### Step by step: choosing the thickness of a film with (100) faces for a wanted density of states near the Fermi level in WO2 (rutile)

In this example, the question is at which thickness of a film with (100) faces the density of states near the Fermi level of WO2 (rutile) reaches 0.55 states/eV per atom, within 0.01 states/eV per atom. To answer it, we run calculations with PBE in VASP. In this tutorial, the only settings we can run are 5, 7.5, 10 and 12.5 Å.

The first calculation, at 10 Å, gives 0.35 states/eV per atom. Too low so far. One run is not enough to tell the direction, so the next calculation is at 7.5 Å, giving 0.41 states/eV per atom.

Since the last step helped but did not go far enough, we continue to 5 Å, which yields 0.55 states/eV per atom. This result is close enough to the target of 0.55 states/eV per atom, and the search stops here after three runs.